## Finding the pressure that gives GeO2 (P3_221) a wanted lattice parameter a

The question is which pressure gives GeO2 (P3_221) a lattice parameter a of 4.8676 Å, to within 0.0100 Å, and it is answered by PBEsol calculations in VASP. Here the available settings are 0, 1.5, 3 and 4.5 GPa, and results exist for no others.

We begin at 4.5 GPa and obtain 4.7715 Å. We know that pressure usually shortens the lattice parameters. With the value so far too low, this tells us to continue with 1.5 GPa, and that run yields 4.9046 Å. On a straight line through the last two points, the target lies at about 2.3 GPa. The closest setting we can use is 3 GPa, and there the result is 4.8349 Å. No available setting meets the tolerance. The settings 1.5 GPa and 3 GPa are neighbours and their results bracket 4.8676 Å, but both miss it by too much. The best we can offer is 3 GPa, which gives 4.8349 Å, while linear interpolation between the two places the target at roughly 2.3 GPa.